This search goes through 13 sheets that contain indium for an ionisation energy of 5.150 eV, within 0.050 eV. PBE+D3(BJ) calculations in VASP 6.6.1 treat one candidate at a time. Earlier calculations give the mean nearest-neighbour distance of each candidate:

\begin{tabular}{lrr}
\hline
candidate & form & mean nearest-neighbour distance (Å) \\
\hline
GaInSeS & 3 layers & 2.51 \\
GaIn2Se2S & 2 layers & 2.53 \\
InS & parallel, S over S & 2.53 \\
InSbTe2Se & 2 layers & 2.92 \\
GaIn2Se3 & single layer & 2.58 \\
In3TeSeS & 2 layers & 2.64 \\
GaIn3Se3S & single layer & 2.54 \\
In2Te5 & 2 layers & 2.83 \\
In3Se2S & single layer & 2.60 \\
InTe & turned 180°, Te over Te & 2.82 \\
AlGaIn2Se6 & single layer & 2.50 \\
Ga5InTe6 & 2 layers & 2.59 \\
GaInTe2 & single layer & 2.70 \\
\hline
\end{tabular}

Earlier results for sheets that contain indium suggest that a larger mean nearest-neighbour distance usually comes with a lower ionisation energy. The search uses this.

First: In3TeSeS. Result: 5.438 eV. Since the value is too high, GaInTe2 is tried next for its larger mean nearest-neighbour distance of 2.70 Å. It gives 5.386 eV. Above the target. InTe has a larger mean nearest-neighbour distance, 2.82 Å, and gives 5.179 eV. That matches 5.150 eV within the tolerance. The search stops after three runs.